Thickness of a film with (10-10) faces that gives CdSe (wurtzite) the wanted minimum direct gap

This run series determines the thickness of a film with (10-10) faces at which the minimum direct gap of CdSe (wurtzite) reaches 2.54 eV, within 0.04 eV. Each run is an HSE06@PBE calculation in GPAW 26.7.0. r2SCAN was used for an earlier relaxation of the crystal structures. Runs are possible only at the following settings: 3.7, 7.5, 11.2 and 14.9 Å.

At 7.5 Å, the first run gives 2.10 eV. The value is too low. One run is not enough to know which way to go. A second run at 14.9 Å provides this. It gives 1.77 eV.

The search reverses direction. The next run uses 3.7 Å. It yields 2.53 eV. This value lies within the tolerance. The search is complete after three runs.

The table that follows gives all runs in the sequence in which they were carried out.

\begin{tabular}{lr}
\hline
thickness (Å) & minimum direct gap (eV) \\
\hline
7.5 & 2.10 \\
14.9 & 1.77 \\
3.7 & 2.53 \\
\hline
\end{tabular}